## The elastic constant C12 of crystals that contain magnesium and the search for a target value

Among 10 crystals that contain magnesium, one with an elastic constant C12 of 17.23 GPa, within 4.00 GPa, is sought. Candidates are calculated one at a time with MACE-MPA-0 in MACE.

Each candidate's mean nearest-neighbour distance is known from earlier calculations and appears in the following table.

```
candidate           mean nearest-neighbour distance (Å)
MgCu4S5 (R3m)                                     2.292
MgMnSeS (R3m)                                     2.656
Mg2ZnPt3 (R-3m)                                   2.659
RbMgScN2 (P-4m2)                                  2.343
Li7Mg (P-6m2)                                     3.040
MgIn2SiO6 (P-6m2)                                 1.929
MgCdSn2O6 (R3)                                    2.089
Li2MgPb (P6_3/mmc)                                2.854
Sr2MgWO6 (Fm-3m)                                  2.138
Mg4SiPbO8 (F-43m)                                 1.913
```

Earlier results for crystals that contain magnesium show that those with a larger mean nearest-neighbour distance mostly have a lower elastic constant C12, and this guides the choice.

The search starts with Mg4SiPbO8, which gives 108.06 GPa. Too high, so the search moves to a larger mean nearest-neighbour distance. Mg2ZnPt3, at 2.659 Å, gives 81.37 GPa. The result is too high. Next is Li7Mg, whose mean nearest-neighbour distance is larger at 3.040 Å, and it gives 18.00 GPa. It is therefore the crystal that was sought, and no further candidates need checking.